## In-plane stress of TiCrN2 (P-3m1) as a function of biaxial strain in the (0001) plane

At which biaxial strain in the (0001) plane does the in-plane stress of TiCrN2 (P-3m1) reach 2.22 GPa, within 0.40 GPa? We answer this with PET-OMat-S calculations in UPET. The calculations can be run at -1, -0.5, +0.5 and +1 % and at no other settings.

At -1 %, the calculation gives -4.31 GPa.

More stretching needs more tensile stress. With the value so far too low, the search continues at -0.5 %, which yields -2.14 GPa.

A straight line through the last two runs reaches the target at about +0.50 %. The nearest available setting is +0.5 %, which gives 2.10 GPa.

This matches the target of 2.22 GPa within tolerance. The search stops after three runs.